## Search among crystals of three elements for a given maximum zone-centre phonon frequency without LO shift

Which of 13 crystals of three elements has a maximum zone-centre phonon frequency without LO shift of 695.0 cm⁻¹ within 30.0 cm⁻¹ is determined by PBEsol calculations in CP2K 2026.2, one candidate at a time.

Each candidate's volume per atom, as obtained in earlier calculations, is given in the table.

| candidate | structure | volume per atom (Å³) |
|---|---|---|
| Hf2GeN4 | P2_1/m | 14.53 |
| Hf2Si3Ge | C2 | 16.30 |
| ScInN2 | P4/mmm | 12.05 |
| LuTaO4 | P-4m2 | 10.95 |
| ZnCuP | half-Heusler | 14.71 |
| HfTi2O6 | C222 | 20.89 |
| Zn2SeS | P3m1 | 21.05 |
| Ge7Te6Se | R3 | 26.70 |
| ZrSiC2 | P3m1 | 13.20 |
| Bi2SbS3 | P-3m1 | 24.41 |
| Ga3InSb4 | P-4m2 | 30.85 |
| Ni2SeS | P3m1 | 16.82 |
| PtMoSi | half-Heusler | 17.03 |

Among crystals of three elements, a larger volume per atom has mostly gone with a lower maximum zone-centre phonon frequency without LO shift in earlier results. The search uses this as a guide.

The first candidate is Ni2SeS, with a maximum zone-centre phonon frequency without LO shift of 385.6 cm⁻¹. To raise the result, LuTaO4 is chosen for its smaller volume per atom of 10.95 Å³. It gives 675.1 cm⁻¹. The result meets the target of 695.0 cm⁻¹ within tolerance, and the search ends with this crystal after two runs.